The strain normal to the plane of Ta2VMn (P2/m) as a function of biaxial strain in the (001) plane

At which biaxial strain in the (001) plane does the strain normal to the plane of Ta2VMn (P2/m) reach 2.45 %, within 0.20 %? Calculations with PBE in GPAW 26.7.0 are used to answer this. Calculations are available at -2, -1, +1 and +2 % and at no other settings.

Starting at +1 % gives a value of -1.00 %. With the current result too low, the next step follows from the fact that a crystal that is stretched in a plane usually gets thinner across it. That step is -2 %, and its value is 2.46 %. With this result inside the tolerance, the search stops here, having taken two runs. Between the calculated points, interpolation gives about -1.99 % as the setting for exactly 2.45 %.